The question is which thickness of a film with (11-20) faces brings the band gap of Zn4SeS3 (P3m1) to 2.93 eV, with a tolerance of 0.03 eV. It is answered with PBEsol calculations in GPAW 26.7.0. Results can be obtained for 3.8, 5.7, 7.7 and 9.6 Å, and for no setting in between or beyond.

The first run, at 9.6 Å, gives 2.32 eV. Starting from an extreme setting gave a value that is too low. That leaves settings on one side only, and the next run, with 7.7 Å, gives 2.47 eV.

The last step went the right way but not far enough, so the next run is at 5.7 Å. It gives 2.54 eV. The change was in the right direction but too small. A run further on, at 3.8 Å, gives 2.92 eV. This is within the tolerance, and the search ends here.